The question addressed was at what biaxial strain in the (001) plane the mean nearest-neighbour distance of SiGeSn2O8 (Pm) would be 1.897 Å, with a tolerance of 0.001 Å. It was answered by a series of PBEsol calculations in VASP. Only the settings -3, -1.5, 0, +1.5 and +3 % were accessible to the calculations.

At 0 %, the initial calculation yielded 1.901 Å.

The current value was too high, and because stretching a crystal usually moves its atoms apart, the search turned to the side this implied. At −1.5 % the result was 1.897 Å.

As this was within the tolerance, the search stopped at that point.